We want to find the strain along [100] under uniaxial stress at which the maximum atomic spin moment of MnPtTe2 (Pmma) comes to 3.08 μB, to within 0.01 μB, and use PBEsol calculations in the unnamed plane-wave code for this purpose. We cannot choose the setting freely, because runs are possible only at -1, 0, +1 and +2 %.

The first run, at 0 %, gives 3.13 μB. Too high, then. To learn which way to go, a second run is made at -1 %, and it gives 3.08 μB. Since this lies within the tolerance, no further runs are needed. In total the search took two runs.